ZnSn3O4 (P4mm): choosing the pressure to reach a given volume per atom

I searched for the pressure at which the calculated volume per atom of ZnSn3O4 (P4mm) equals 16.23 Å³ within 0.10 Å³. All runs used PBE+D3(BJ)+U in VASP. I could run the calculations only at the following settings: 0, 1.5, 3 and 6 GPa.

The starting point was 0 GPa, where the value came out as 17.04 Å³. It is known that pressure lowers the volume per atom. Because the current value was too high, this pointed to 3 GPa as the next setting, and the run there gave 15.75 Å³.

A linear estimate from the last two results puts the target near 1.9 GPa. I used the closest available setting, 1.5 GPa, which gave 16.29 Å³. The result meets the target of 16.23 Å³ within the tolerance, which ended the search after three runs.